I wanted to find the biaxial strain in the (001) plane at which Cu2SeSO8 (Amm2) has a band gap of 0.43 eV, give or take 0.01 eV, and used PBE in CP2K to get there. All geometries had been relaxed with PBEsol before I ran these calculations. Runs are only possible at -3, -2, -1 and 0 %, so I'll stick to those.

My first run was at -3 %, which gives 0.37 eV. A run at one limit of the range gave a value that is too low. The search can only move inward from there. Next comes -1 %, with a result of 0.47 eV.

A linear estimate from the last two runs gives roughly -1.8 %, so the next run was at -2 %, the closest I can do, with 0.42 eV. That is within the tolerance, so I stopped there.